Search over biaxial strain in the (001) plane for Be2Cd3Se4S (I-4m2). Goal: mean nearest-neighbour distance = 2.4500 Å within 0.0020 Å. Runs: r2SCAN, VASP. Runs are available only at -3, -1.5, 0, +1.5 and +3 %.

First run at +3 % gives 2.4609 Å. 0 % was chosen next because stretching a crystal usually moves its atoms apart and the value so far is too high. It gives 2.4397 Å. From a linear fit to the last two runs, target near +1.5 %. Closest setting +1.5 % gives 2.4502 Å. This is within the tolerance around the target of 2.4500 Å, so the search ends here after three runs.